**Adjustment of strain along [001] under uniaxial stress to reach a chosen minimum direct gap for Si3Ge3N8 (Pm)**

This section determines the strain along [001] under uniaxial stress at which the minimum direct gap of Si3Ge3N8 (Pm) reaches 4.70 eV, within 0.01 eV. The answer is obtained from HSE06@PBE calculations in GPAW 26.7.0. The crystal structures had been relaxed beforehand with PBEsol. The available runs are restricted to the settings -1, -0.5, 0, +0.5 and +1 %.

Starting at 0 %, the calculation returns 4.75 eV.

The result lies above the target. To establish the direction, a second calculation is carried out at +1 %, which yields 4.69 eV. This lies within the tolerance, and the search is complete after two runs.